At which share of W replaced by Ta does the linear thermal expansion coefficient at 300 K of W (bcc) come to 6.4 ×10⁻⁶/K, within 0.1 ×10⁻⁶/K? We answer this with calculations using PBEsol in Quantum ESPRESSO 7.5. We restrict the calculations to the settings 0, 12.5, 50, 87.5 and 100 %, since the setup admits no others.

The first run, at 87.5 %, gives 6.1 ×10⁻⁶/K.

Too low. A single run gives no direction, so we add a run at 12.5 %, which yields 4.4 ×10⁻⁶/K.

The value moves away from the target, so we reverse direction and run at 100 %. We obtain 6.6 ×10⁻⁶/K.

Neither 87.5 % nor 100 % gives a result within the tolerance, although the target of 6.4 ×10⁻⁶/K lies between them and no setting exists in between. The closer of the two is 100 % with 6.6 ×10⁻⁶/K. Drawing a straight line between both results, we estimate 95 %.